## Tuning the mean nearest-neighbour distance of TiTaRe2 (Pmmm) by biaxial strain in the (010) plane

Goal: a mean nearest-neighbour distance of 2.674 Å (within 0.001 Å) for TiTaRe2 (Pmmm), reached by changing the biaxial strain in the (010) plane. Calculations were done with PBEsol in SIESTA. Runs were only possible at -1, 0, +1 and +2 %.

We started at -1 %, which gave 2.686 Å. After the first run at the end of the range gave too high a value, the only settings left were on one side of it. We ran 0 % next. The result was 2.680 Å.

A straight line through the last two runs reached the target at about +1.0 %. The nearest available setting was +1 %, which gave 2.674 Å. The value was within the tolerance, so we stopped after three runs.